The aim was to find the biaxial strain in the (001) plane at which the minimum direct gap of Si5Ge (I-4m2) reached 1.27 eV, within 0.01 eV. This was determined by calculations with HSE06@PBE in GPAW. These calculations were performed on structures relaxed in advance with PBE. No settings other than -2.25, -1.5, -0.75 and 0 % could be used for the runs.

The search began at -0.75 %, where the result was 1.23 eV.

The value was below the target. To establish the direction of change, a second run was made at -1.5 %, and it gave 1.27 eV. This met the target of 1.27 eV within the tolerance, and no further runs were made.